Goal: a Debye temperature of 303 K, within 20 K, among 15 crystals of three elements. Method MACE-MPA-0, program MACE 0.3.16, one crystal per run. Known values of mean nearest-neighbour distance from previous calculations, per candidate:

| candidate | mean nearest-neighbour distance (Å) |
|---|---|
| Sc2AlN3 (P-3m1) | 2.17 |
| Ga2GeSe (I-42d) | 2.48 |
| Hg2SeS (Cm) | 2.63 |
| Ti3Ta2Ru5 (P2/m) | 2.67 |
| Ta2WB6 (R-3m) | 1.96 |
| GeSiC2 (P3m1) | 1.94 |
| Zr4HfN5 (I4/m) | 2.27 |
| TiAlCu (I4mm) | 2.61 |
| V2Zn3Al3 (C222) | 2.60 |
| BaPbO2 (R-3m) | 2.31 |
| ZrNiO3 (R-3) | 2.06 |
| Mg5HgO6 (P4/mmm) | 2.10 |
| Zn7CdO8 (Amm2) | 2.01 |
| HfVSe4 (Pc) | 2.59 |
| BaSnO3 (R-3) | 2.20 |

Earlier results for crystals of three elements show that a larger mean nearest-neighbour distance mostly goes with a lower Debye temperature. This guides the choice of candidates here. Began with GeSiC2, which gives 766 K. Above target, so larger mean nearest-neighbour distance next: Ga2GeSe, mean nearest-neighbour distance 2.48 Å, gives 216 K. From the last two results, linearly, target at mean nearest-neighbour distance ≈ 2.39 Å. BaPbO2 comes closest with 2.31 Å and gives 134 K. Against the heuristic: BaPbO2 is further from the target. Mean nearest-neighbour distance is not all that counts. Continuing. To bring the result up, Mg5HgO6 is calculated next, with a smaller mean nearest-neighbour distance of 2.10 Å. It gives 534 K. Linear estimate: mean nearest-neighbour distance about 2.22 Å. Closest remaining candidate BaSnO3 (2.20 Å): 304 K. BaSnO3: 304 K. Meets 303 K. Done after five runs.